The question here is at which pressure the lattice parameter c of TaAl2 (P6_222) reaches 6.83 Å, within 0.01 Å. We answer it with AM05 calculations in VASP. Runs can only be done at the following settings: 0, 4, 8, 12 and 16 GPa.

Our first run is at 0 GPa, with a result of 6.92 Å. Given that pressure usually shortens the lattice parameters, and with the last value too high, the search moves on to 8 GPa. That run gives 6.83 Å. The target of 6.83 Å is met within the tolerance, and the search ends here.